I searched for the strain along [100] under uniaxial stress at which the calculated volume per atom of Al3Ni2Pt (Fmm2) equals 13.229 Å³ within 0.010 Å³. All runs used PBEsol in VASP 6.6.1. I could run the calculations only at the following settings: -2.4, -1.2, 0, +1.2 and +2.4 %.

A first run at 0 % resulted in 13.303 Å³. It is known that stretching a crystal usually gives it more volume. Because the current value was too high, this pointed to -1.2 % as the next setting, and the run there gave 13.229 Å³. This is within the tolerance, so the search ended there after two runs.